Question: which of 12 films that contain indium has an ionisation energy of 4.83 eV, within 0.08 eV? The ionisation energy is calculated with RPBE in SIESTA 5.4.2, one candidate at a time. Relaxation of the structures was done first, with PBEsol.

From earlier calculations, the candidates have the following band gaps:

```
candidate           crystal structure    film  band gap (eV)
AlInSbP(11-20)                    R3m  10.5 Å          0.363
GaInN2(100)                    Pmn2_1   6.7 Å          1.108
InCu3O2(0001)                    R-3m  13.0 Å          0.301
Y2AlInN4(11-20)                  P3m1   5.4 Å          1.040
AlInO3(010)                        Cc   6.1 Å          2.169
AlIn3P4(11-20)                   P3m1   6.1 Å          1.290
YSc2InN4(100)                   I-4m2  11.5 Å          1.064
ScGaInN3(11-20)                  P3m1   9.5 Å          0.196
Ga4InSb5(11-20)                   R3m   4.4 Å          1.149
AlIn2AsP2(11-20)                 P3m1   8.2 Å          1.352
AlGa3In2As6(10-10)               P31m   6.1 Å          0.888
AlIn2Cu3O6(100)                  C2/m  10.1 Å          0.382
```

Earlier results for films that contain indium show that those with a larger band gap mostly have a higher ionisation energy. This guides the choice. First candidate: AlInO3(010), with 6.28 eV. Too high, so next a crystal with a smaller band gap: Ga4InSb5(11-20), at 1.149 eV. It gives 4.59 eV. Drawing a straight line through the last two results gives a band gap of about 1.294 eV. The closest remaining crystal is AlIn3P4(11-20), at 1.290 eV, with 5.31 eV. All three runs are done, and none gives the wanted crystal. By the search rule and the results, its band gap should be between 1.149 eV and 1.290 eV, but no untried candidate falls there. The closest result was 4.59 eV, for Ga4InSb5(11-20).